Search among crystals of space group I-42m for a given effective electron mass

The question is which of 10 crystals of space group I-42m has an effective electron mass of 0.473 mₑ, within 0.030 mₑ. The effective electron mass is calculated with r2SCAN in the unnamed code, one candidate after the other.

The following table gives the known minimum direct gap of the candidates. All values are from earlier calculations.

| candidate | minimum direct gap (eV) |
|---|---|
| Mg2AlAuTe4 | 1.665 |
| Be2GaCuS4 | 2.800 |
| Na3VO4 | 4.508 |
| BaCaSn2O6 | 2.385 |
| KHf2BiO6 | 2.895 |
| KZr2BiO6 | 2.867 |
| MgAg2SnS4 | 0.971 |
| CdAg2SiSe4 | 0.864 |
| Mg2GaAgTe4 | 1.730 |
| ScGaCu2S4 | 1.385 |

In earlier results for crystals of space group I-42m, the minimum direct gap and the effective electron mass mostly rise together. A larger minimum direct gap points to a larger effective electron mass. This guides the search.

1. The search begins with Mg2AlAuTe4, which gives 0.151 mₑ.
2. This falls short. The next candidate, BaCaSn2O6, has a larger minimum direct gap of 2.385 eV. Its result is 0.300 mₑ.
3. A linear estimate from the last two results gives a minimum direct gap of about 3.221 eV. The closest remaining candidate is KHf2BiO6, at 2.895 eV. The result is 0.472 mₑ.

This crystal meets the target of 0.473 mₑ. The search ends here.